### Finding a crystal with a given density of states near the Fermi level among crystals that contain germanium

The question is which of 11 crystals that contain germanium has a density of states near the Fermi level of 0.495 states/eV per atom, within 0.020 states/eV per atom. It is answered by calculating the density of states near the Fermi level of the candidates one by one, with LDA in GPAW 26.7.0. For the relaxation of the crystal structures, which was done before these calculations, rev-vdW-DF2 had been used.

Each candidate has a known mean atomic mass, and these values are listed in the following table.

| candidate | structure | mean atomic mass (u) |
|---|---|---|
| Mo2GePbTe6 | R3 | 124 |
| HfSi3Ge2C2 | P3m1 | 54 |
| Ge3Sn2C3 | P3m1 | 61 |
| TaGe2SbTe5 | P3m1 | 121 |
| VGe2SbTe5 | P3m1 | 106 |
| Ta2Ge2SnC | P3m1 | 106 |
| Si4Ge2SnC3 | P3m1 | 41 |
| NbGe2SbTe5 | P3m1 | 111 |
| NbSi3Ge2C2 | P3m1 | 43 |
| MnGa2GeTe5 | P3m1 | 101 |
| GeSn5C4 | P3m1 | 71 |

Among crystals that contain germanium, a higher mean atomic mass has mostly been found together with a higher density of states near the Fermi level in earlier results. The search is guided by this rule.

The first candidate is Ge3Sn2C3, for which a density of states near the Fermi level of 0.316 states/eV per atom is obtained. This result is too low, so a crystal with a higher mean atomic mass is chosen next: MnGa2GeTe5, whose mean atomic mass is 101 u. It gives 0.503 states/eV per atom. The target, 0.495 states/eV per atom, is met within the tolerance, so the search ends with this crystal after two runs.